## The transverse speed of sound across crystals that contain silicon and the search for a chosen value

Among 15 crystals that contain silicon, the search is for a crystal with a transverse speed of sound of 4.75 km/s, within 0.10 km/s, and the candidates are taken one by one and calculated with PET-MAD-S 1.6 using UPET.

Earlier calculations have already provided the volume per atom for every candidate, and these values are collected below.

| candidate | structure | volume per atom (Å³) |
|---|---|---|
| Si3C | P3m1 | 14.5 |
| Si5C | P3m1 | 16.7 |
| HfTi5Si4 | P4/m | 15.7 |
| W3MoSi8 | Immm | 13.3 |
| Si10GeSn5 | P2 | 24.5 |
| Ti3NbSi4 | Pmmm | 14.8 |
| Si5Ge2C5 | Pmm2 | 12.2 |
| Hf4SiC3 | P6_3/mmc | 14.0 |
| NbSi2 | P6_222 | 14.5 |
| Nb6AlSiC4 | P-6m2 | 13.3 |
| Cu4SiGeTe6 | Cm | 26.5 |
| Cu2HgSiSeS3 | Cm | 20.0 |
| TaSi4C5 | Imm2 | 11.1 |
| ZnSiO3 | R3c | 8.4 |
| TiW2Si5Ge | I4mm | 13.8 |

Among crystals that contain silicon, a larger volume per atom has mostly gone together with a lower transverse speed of sound in earlier results, which provides a guide for the search.

The search opens with Si10GeSn5, for which the transverse speed of sound comes to 3.09 km/s. Because the value is below the target, HfTi5Si4 is tried next, since its volume per atom of 15.7 Å³ is smaller. It returns 4.09 km/s. From a straight line through the last two results, the target should correspond to a volume per atom of roughly 9.9 Å³, and the nearest remaining candidate, TaSi4C5 with 11.1 Å³, gives 4.86 km/s. Drawing a straight line through the two most recent results places the target near a volume per atom of 11.8 Å³, so Si5Ge2C5, the closest of those left at 12.2 Å³, is calculated next and yields 4.82 km/s. It follows that this is the crystal being looked for, found after four runs.